Debye temperature among crystals that contain scandium

The question was which of 9 crystals that contain scandium had a Debye temperature of 495.60 K, within 10.00 K. The Debye temperature was calculated for one candidate at a time with PBEsol in the unnamed plane-wave code. The following table lists the volume per atom of every candidate, as obtained in earlier calculations.

| candidate | structure | volume per atom (Å³) |
|---|---|---|
| GdYSc2O6 | Pmn2_1 | 12.2 |
| LaSc2GaO6 | R3 | 11.9 |
| ScAuC | P6_3mc | 14.4 |
| La3ScO | Pm-3m | 25.5 |
| Sr2ScMnO5F | Pmmm | 12.2 |
| ScAl2InN4 | P-42m | 12.5 |
| YScAlGaN4 | Pm | 13.1 |
| ScGa5N6 | R3 | 11.8 |
| Sc3Al3In5BN12 | P31m | 12.8 |

For crystals that contain scandium, earlier results indicated that the Debye temperature was mostly lower where the volume per atom was larger. This rule guided the search.

The calculation for LaSc2GaO6, the starting candidate, gave 520.53 K. A candidate with a larger volume per atom was needed because the result was too high. Sc3Al3In5BN12, with 12.8 Å³, gave 492.64 K. The search ended here, since this was the crystal that had been sought.